# Search over strain along [1-100] under uniaxial stress for a target volume per atom in Ti2Si3C5 (P3m1)

Task: find the strain along [1-100] under uniaxial stress at which the volume per atom of Ti2Si3C5 (P3m1) reaches 11.666 Å³, within 0.008 Å³. Calculations use PBE in VASP 6.6.1. The available settings are limited to 0, +0.8, +1.6 and +2.4 %, and no runs are possible in between.

At 0 %, the first calculation yields 11.557 Å³. The result so far is too low, and stretching a crystal usually gives it more volume. On that basis the search continues with +1.6 %, which returns 11.662 Å³. This agrees with the target within tolerance, which ends the search.